**A crystal with a set elastic constant C11 among crystals that contain tantalum**

15 crystals that contain tantalum are candidates. Target elastic constant C11: 299 GPa, within 10 GPa. Each is calculated in turn with PET-OMat-S in UPET.

From earlier calculations, the candidates have the following formation energies.

| candidate | formation energy (eV/atom) |
|---|---|
| Ti2Ta2NiRu5 (P4mm) | -0.40 |
| TaAl2Ru3 (P4/mmm) | -0.66 |
| TaAl2Ni (I-4m2) | -0.22 |
| TaC (P6_3mc) | -0.10 |
| Ta5AlC6 (P-3m1) | -0.48 |
| ScTaMn4 (P-6m2) | -0.22 |
| TaAl2Co (I4/mmm) | -0.09 |
| Ta3Cr3N4 (P4mm) | -0.75 |
| TaVC (P3m1) | -0.52 |
| Ta2CoCuSn2 (P3m1) | 0.06 |
| Ta2WC3 (I4/mmm) | -0.33 |
| Ta7Ni6 (R-3m) | -0.27 |
| TaIrGe (half-Heusler) | -0.58 |
| TaNbGaCo3 (P-6m2) | -0.28 |
| TaWMoN3 (R3) | -0.64 |

In earlier results for crystals that contain tantalum, the elastic constant C11 is mostly lower when the formation energy is higher. This is used to pick candidates. Run 1 is TaWMoN3, with elastic constant C11 at 609 GPa. The result is too high, so TaC follows, its formation energy higher at -0.10 eV/atom. Result 296 GPa. It is within tolerance, so this is the crystal sought.